At which biaxial strain in the (001) plane does the mean nearest-neighbour distance of KMgF3 (cubic perovskite) come to 2.1592 Å, to within 0.0020 Å? This is answered here by MS2 calculations using GPAW. Only the settings -1.6, -0.8, 0, +0.8 and +1.6 % can be used for runs.

A first calculation is made at 0 %, with the result 2.1564 Å. A value that is too low has been obtained up to this point. Given that stretching a crystal usually moves its atoms apart, the next run is made at +0.8 %. The result is 2.1604 Å. Agreement with the target within the tolerance is reached, and the search is closed, two runs having been made.